The question was at which biaxial strain in the (001) plane the volume per atom of Cs2PdI6 (I4/mmm) would come to 38.565 Å³, with a tolerance of 0.070 Å³. Calculations with PBEsol in GPAW were used to answer it. Runs could be carried out only at -1, -0.5, 0, +0.5 and +1 %.

At 0 %, the first calculation gave 39.212 Å³. The result was too high, and it is known that stretching a crystal usually gives it more volume. The search therefore moved to −1 %, which gave 38.516 Å³. That result was close enough to 38.565 Å³, so the search stopped after two runs.